The share of Mo replaced by W at which TiFe8Mo3 (P3m1) reaches a target formation energy

At which share of Mo replaced by W does the formation energy of TiFe8Mo3 (P3m1) reach −0.220 eV/atom, within 0.001 eV/atom? LDA calculations in GPAW 26.7.0 answer this. Runs are possible at 0, 33.3, 66.7 and 100 %, and at no other setting.

At 0 %, the first calculation yields −0.206 eV/atom. The run at the extreme setting returns a value above the target. This leaves settings on one side only, and the next candidate there is 66.7 %. It yields −0.220 eV/atom. That is close enough to the target −0.220 eV/atom, and the search ends. It takes two runs in total.